# Pressure as a handle on the volume per atom of Ge3Sn2C3 (P3m1)

What we want is the pressure at which Ge3Sn2C3 (P3m1) has a volume per atom of 15.25 Å³, give or take 0.06 Å³. To find it, we run rev-vdW-DF2 calculations in VASP 6.6.1. Our options for the calculation are 0, 2, 4 and 6 GPa. Any answer has to be one of these.

First we try 0 GPa, which gives 16.39 Å³. Here is the reasoning. The value is too high, and pressure lowers the volume per atom. Following that, we pick 4 GPa and get 15.55 Å³. If the change were linear, the target would be at about 5.4 GPa. Nearest to that is 6 GPa, and the run there gives 15.24 Å³. So we are within the tolerance of the target and can stop here.

To keep track, the table below lists every run in the order we made them.

| pressure (GPa) | volume per atom (Å³) |
|---|---|
| 0 | 16.39 |
| 4 | 15.55 |
| 6 | 15.24 |